Using PBEsol in VASP 6.6.1, we seek the share of Se replaced by Te for which the density of CaSe (rock salt) comes to 4.13 g/cm³, allowing a tolerance of 0.03 g/cm³. Because the runs could be performed only at 0, 25, 50, 75 and 100 %, the search for the wanted value is restricted to these settings.

A first calculation at 75 % gives 4.32 g/cm³. This is too high, and a single run does not show which way to go, so a second run is made at 100 %. It gives 4.46 g/cm³. A straight line through the last two runs reaches the target at about 41 %. The nearest available setting is 50 %, which gives 4.19 g/cm³.

The direction was right, the distance not yet sufficient, so the next run at 0 % gives 3.90 g/cm³. The target lies between the results at 0 % and 50 %, so the next run is at 25 %, between the two. It gives 4.04 g/cm³. No setting reached the target. The neighbouring settings 25 % and 50 % bracket 4.13 g/cm³, but neither result falls within the tolerance. The closer of the two is 50 %, at 4.19 g/cm³, and a straight line between the two results reaches the target at about 40 %.